**Thickness of a film with (100) faces and the density of states near the Fermi level of TiGe2 (Fddd)**

Calculations with MS2 in GPAW were used to find at which thickness of a film with (100) faces the density of states near the Fermi level of TiGe2 (Fddd) came to 0.767 states/eV per atom, within 0.002 states/eV per atom. The structures used here had first been relaxed with PBEsol. No runs were possible at settings other than 3.7, 5, 6.2 and 7.5 Å.

The starting point was 3.7 Å, where the value came out as 0.568 states/eV per atom.
Because the first run had already used an extreme setting and its value was too low, the search could only move in one direction. The next run used 6.2 Å, which gave 0.766 states/eV per atom.
That value was close enough to 0.767 states/eV per atom, and the search stopped there, having taken two runs.